# Search for an effective electron mass target among crystals that contain zinc

Target: effective electron mass = 0.11 mₑ ± 0.01 mₑ. Candidates: 11 crystals that contain zinc. Method: PBE in VASP 6.6.1, one candidate per run. The geometries were taken from a prior relaxation with PBEsol. Known minimum direct gap of the candidates (earlier calculations):

```
candidate   structure  minimum direct gap (eV)
Zn4TeSe2S          Pm                    0.836
SrZnNF         P4/nmm                    1.434
MgZnCdTe3      P6_3mc                    1.049
ZnCdSi2Se6         R3                    0.621
ZnCdHgTe3        Imm2                    0.322
ZnPbTe2           R3m                    1.472
Mg2ZnCdO4        P3m1                    1.017
ZnCdSi2O6          R3                    3.242
ZnCdSn2O6          R3                    1.436
Zn2SiSnO6          R3                    2.551
HfZn2SiO6          R3                    3.696
```

The choice is guided by earlier results for crystals that contain zinc, in which a larger minimum direct gap was mostly accompanied by a larger effective electron mass.

Calculation begins with ZnCdSi2O6, which gives 0.32 mₑ. The value is above the target, which calls for a smaller minimum direct gap. SrZnNF, at 1.434 eV, gives 0.30 mₑ. Too high. Next: ZnCdHgTe3, with a smaller minimum direct gap (0.322 eV). Result: 0.03 mₑ. A straight line through the last two results puts the target at a minimum direct gap of about 0.651 eV. Of the crystals left, ZnCdSi2Se6 comes nearest, with 0.621 eV, and gives 0.09 mₑ. From a straight line through the two latest results, the minimum direct gap sought is about 0.721 eV, so Zn4TeSe2S, whose minimum direct gap of 0.836 eV is nearest among those remaining, is calculated next. It gives 0.12 mₑ. This is the crystal sought. The search is complete after five runs.